For FeHSeO (Pm), the volume per atom depends on the biaxial strain in the (010) plane. Runs with r2SCAN in VASP 6.6.1 find the biaxial strain in the (010) plane that gives 13.564 Å³, within 0.040 Å³. The choice of setting is limited to -3, -2, -1 and 0 %.

The first run, at 0 %, gives 13.882 Å³. Result so far: too high. From physics, stretching a crystal usually gives it more volume. The search therefore continues with −2 %, which gives 13.482 Å³. The target falls between the runs at −2 % and 0 %. The run at −1 % lies between them. It gives 13.676 Å³. Between −2 % and −1 % there is no further setting. The target 13.564 Å³ lies between their results. Neither is within the tolerance. We report −2 % as the closest, with 13.482 Å³. A straight line through the two results gives about −1.6 %.